Which of 10 crystals that contain selenium has a mean nearest-neighbour distance of 2.658 Å, within 0.010 Å? The mean nearest-neighbour distance is calculated with PBEsol in VASP 6.6.1, one candidate at a time.

The following table gives the known mean atomic mass of every candidate.

| candidate | structure | mean atomic mass (u) |
|---|---|---|
| InTlSeS | R3m | 107.6 |
| MoSeO | P4/nmm | 63.6 |
| TiAg4Se4 | I-42m | 88.4 |
| HfSnSe4 | Pc | 102.2 |
| Mg3Zn4Se4S3 | Imm2 | 53.3 |
| GeSe2 | rutile | 76.9 |
| Zn3Se2S | Cmc2_1 | 64.4 |
| HfRuSe4 | P4/mmm | 99.2 |
| LaSeF | P6_3/mmc | 79.0 |
| Mg4Ga2Ag2Se7S | Pm | 64.8 |

Among crystals that contain selenium, earlier results show a common trend: the higher the mean atomic mass, the larger the mean nearest-neighbour distance, in most cases. This trend directs the search.

The calculation for HfSnSe4, the first candidate, gives a mean nearest-neighbour distance of 2.674 Å. A candidate with a lower mean atomic mass should bring the value down. The next one is HfRuSe4, whose mean atomic mass is 99.2 u, and it gives 2.659 Å. Since this value is within the tolerance of the target, the crystal is the one sought, found after two runs.